### Tuning the minimum direct gap of Al5BN6 (P3m1) by pressure

This search looks for the pressure at which Al5BN6 (P3m1) has a minimum direct gap of 5.00 eV, within 0.02 eV. Each run uses r2SCAN in VASP. Runs are available only at 0, 2.5, 5, 7.5 and 10 GPa.

Starting at 0 GPa, the calculation gives 4.69 eV. The starting setting was the most extreme one available. Its value fell short of the target. Settings on the far side do not exist, so the search moved the other way. With 5 GPa, the value is 4.90 eV.

A linear estimate from the last two runs puts the target near 7.4 GPa. The closest setting is 7.5 GPa, which gives 5.00 eV. This is within the tolerance of the target, so the search stops.